Question: at which biaxial strain in the (0001) plane does the maximum zone-centre phonon frequency without LO shift of Si3Ge2Sn (P3m1) reach 397.47 cm⁻¹, within 3.00 cm⁻¹? I answer it with GFN1-xTB calculations in tblite. Runs are possible at 0, +1.2, +2.4 and +3.6 % only, so I have to work with those points.

Run 1, at 0 %, gives 422.60 cm⁻¹.

The first run already sat at an end of the available settings and gave a value that is too high. Only one direction is left to try. I took +2.4 %, which gives 368.96 cm⁻¹.

Drawing a straight line through the last two results, I expect the target near +1.1 %. I run the closest setting, +1.2 %, and get 396.60 cm⁻¹.

That is inside the tolerance, and I need no further runs.